## Biaxial strain in the (001) plane as a control parameter for the volume per atom of Sc2Al3InN6 (Amm2)

For Sc2Al3InN6 (Amm2), the biaxial strain in the (001) plane is varied until the volume per atom comes within 0.02 Å³ of 10.17 Å³, with each setting calculated in GPAW at the PBE level. Only the settings -2, -1, 0, +1 and +2 % are available for runs.

At 0 %, a value of 10.39 Å³ is obtained in the first run. The value obtained so far is too high. Since stretching a crystal usually gives it more volume, the next run is made with -1 %, which gives 10.28 Å³. The last two runs are joined by a straight line, which meets the target at roughly -2.0 %. A run at -2 %, the nearest available setting, yields 10.18 Å³. With this result inside the tolerance, the search is complete after three runs.